### Volume per atom of Si8GeC7 (Pm) versus strain along [001] under uniaxial stress: search for a target value

Runs with r2SCAN in VASP determine at which strain along [001] under uniaxial stress the volume per atom of Si8GeC7 (Pm) comes to 11.27 Å³, within 0.02 Å³. Calculations are available only at -2.4, -1.2, 0, +1.2 and +2.4 %.

Starting at -2.4 %, the result is 11.19 Å³. The current value is too low, and stretching a crystal usually gives it more volume. The search therefore moves to -1.2 %, which yields 11.28 Å³. The result meets the target of 11.27 Å³ within tolerance, so the search stops here, after two runs. Exactly 11.27 Å³ corresponds, by interpolation, to about -1.33 %.